In this protocol the biaxial strain in the (100) plane is varied until the mean nearest-neighbour distance of TiNbV2O8 (Cmmm), calculated with MACE-MPA-0 in MACE, matches 1.9926 Å within 0.0010 Å. The setup permits computations at -1.2, 0, +1.2 and +2.4 %, and no further settings are included in the series.

At 0 %, the starting point of the search, the result is 1.9855 Å.

As the current result is too low and stretching a crystal usually moves its atoms apart, the search continues on the side this indicates, with +1.2 %. That run gives 1.9926 Å.

This lies within the tolerance around the target of 1.9926 Å, so the search ends here after two runs.